Search over strain along [0001] under uniaxial stress for a target volume per atom of Mo2As2O (R-3m)

At which strain along [0001] under uniaxial stress does the volume per atom of Mo2As2O (R-3m) come to 20.24 Å³, to within 0.04 Å³? Calculations with r2SCAN in VASP are used to find out. Settings other than -1.5, 0, +1.5 and +3 % cannot be run.

The first run, at 0 %, gives 19.98 Å³. So far the value is too low. It is known that stretching a crystal usually gives it more volume. The next setting is therefore +3 %, which gives 20.50 Å³. The linear estimate is +1.5 %. The next run is therefore at +1.5 %, and it gives 20.25 Å³. This is within the tolerance, and the search ends.